The formation energy of crystals that contain strontium: a targeted search

Which of 12 crystals that contain strontium has a formation energy of -0.50 eV/atom, within 0.10 eV/atom? The candidates are calculated one by one with MACE-MPA-0 in MACE 0.3.16.

Earlier calculations provide the volume per atom for each candidate, as given in the following table.

```
candidate    structure  volume per atom (Å³)
SrTiO3          I4/mcm                 12.25
SrCaGe2O6         Pmma                 11.16
SrInSn            Pnma                 31.28
SrTiN2          P4/nmm                 14.93
SrZnRuO4          I4mm                 13.21
BaSrHfTiO6      P4/nmm                 13.66
BaSrPt2Sb6        Amm2                 28.28
BaSrHfPbO6        Pmmm                 15.26
SrEuTi2O6        I-42m                 12.23
Sr3ZrTi2O9      P4/mmm                 13.16
Sr2LiReO6         I4/m                 12.64
SrSn3       Cu3Au type                 28.99
```

Earlier results for crystals that contain strontium show that those with a larger volume per atom mostly have a higher formation energy. This guides the choice of candidates. The search begins with SrCaGe2O6, which gives -2.34 eV/atom. As the value falls short of the target, the next candidate is chosen with a larger volume per atom. This is BaSrPt2Sb6 (28.28 Å³), which yields -0.54 eV/atom. The result matches the target of -0.50 eV/atom, so this is the crystal that was looked for.